# Matching a prescribed maximum atomic spin moment within a set of crystals that contain silicon

The question here is which of 11 crystals that contain silicon has a maximum atomic spin moment of 6.63 μB, within 0.20 μB. The maximum atomic spin moment is calculated for one candidate at a time with PBE+U in VASP. For each candidate, the volume per atom is already known from earlier calculations and is given in the following table.

```json
[
  {"candidate": "Gd2CoSi3", "structure": "P6/mmm", "volume per atom (Å³)": 18.93},
  {"candidate": "Na2NiSiO4", "structure": "Pc", "volume per atom (Å³)": 13.01},
  {"candidate": "Eu2SiS4", "structure": "P2_1/m", "volume per atom (Å³)": 24.56},
  {"candidate": "K3VSi2O7", "structure": "Cmcm", "volume per atom (Å³)": 14.28},
  {"candidate": "Eu3SiGe", "structure": "Cmmm", "volume per atom (Å³)": 30.19},
  {"candidate": "Eu6Pd6Si17", "structure": "I-42m", "volume per atom (Å³)": 20.05},
  {"candidate": "CsCoSiO4", "structure": "Pna2_1", "volume per atom (Å³)": 17.66},
  {"candidate": "Y2NiSi4O12", "structure": "C2/m", "volume per atom (Å³)": 12.64},
  {"candidate": "CoAg2Si2O6", "structure": "Fdd2", "volume per atom (Å³)": 14.10},
  {"candidate": "SrMnSi3O9", "structure": "P-6c2", "volume per atom (Å³)": 12.91},
  {"candidate": "BaNi2Si2O8", "structure": "P-3m1", "volume per atom (Å³)": 15.91}
]
```

Earlier results for crystals that contain silicon show that those with a larger volume per atom mostly have a larger maximum atomic spin moment. This guides the choice among the candidates.

The first candidate is K3VSi2O7, with a maximum atomic spin moment of 1.88 μB.

With the value too low, Eu2SiS4 follows, having a larger volume per atom of 24.56 Å³. It gives 6.74 μB.

With this result inside the tolerance, the search among crystals ends after two runs.